### Locating a wanted minimum direct gap among crystals of three elements

I ask which of 12 crystals of three elements has a minimum direct gap of 0.98 eV, within 0.10 eV, and calculate the minimum direct gap for one candidate at a time with G0W0@PBEsol in VASP 6.6.1. Before these calculations I relaxed the crystal structures with a different method, r2SCAN+D3(BJ).

Each candidate's mean atomic mass is given below. These values are known before the search starts.

```
candidate        mean atomic mass (u)
In2SeS (P-6m2)                  85.17
TiPtS4 (P2/m)                   61.86
Ga2SeS (P-6m2)                  62.62
Ga2TeSe (R3m)                   86.50
In4Se3S (P3m1)                  91.03
HfSnS4 (P-3m1)                  70.91
ZrHf4S10 (C2/m)                 75.05
AlB3N4 (P-6m2)                  14.43
ZrHfS4 (P-3m1)                  66.33
H3SeC4 (P2_1/c)                 16.25
H3C4O (P2_1/c)                   8.38
Ga2SeS (R3m)                    62.62
```

Among crystals of three elements, a higher mean atomic mass has mostly gone with a smaller minimum direct gap in earlier results. I let this guide which candidate to try.

A first calculation, for H3C4O, gives a minimum direct gap of 5.01 eV. Since the result lies above the target, I choose a candidate with a higher mean atomic mass. It is Ga2TeSe (86.50 u), and the result is 1.01 eV. With this result the crystal matches the target, and I stop.